A wanted maximum zone-centre phonon frequency without LO shift among crystals of space group Fm-3m: work so far

This search covers 9 crystals of space group Fm-3m. The target is a maximum zone-centre phonon frequency without LO shift of 846.8 cm⁻¹, with a tolerance of 20.0 cm⁻¹, and I calculate the candidates singly with PBEsol in VASP 6.6.1.

For each candidate, the mean nearest-neighbour distance from earlier calculations is listed below.

```
candidate   mean nearest-neighbour distance (Å)
KLaTi2O6                                  2.104
Ba2LuSbO6                                 2.206
KLaHf2O6                                  2.212
Ba2ZnWO6                                  2.135
Na2PtH6                                   1.848
Cs2LiBiCl6                                2.798
Li3Pb                                     2.862
KLaZr2O6                                  2.232
Cs3Sb                                     3.916
```

Earlier results for crystals of space group Fm-3m show that those with a larger mean nearest-neighbour distance mostly have a lower maximum zone-centre phonon frequency without LO shift, and I used this to guide my choice.

The first calculation, for Cs3Sb, gives 73.2 cm⁻¹. The value is below the target. I therefore chose Li3Pb, with its smaller mean nearest-neighbour distance of 2.862 Å, and got 345.1 cm⁻¹. Since the result is too low, I moved to KLaZr2O6, whose mean nearest-neighbour distance is smaller at 2.232 Å. The result is 857.5 cm⁻¹. This crystal meets the target of 846.8 cm⁻¹, and I stopped the search here.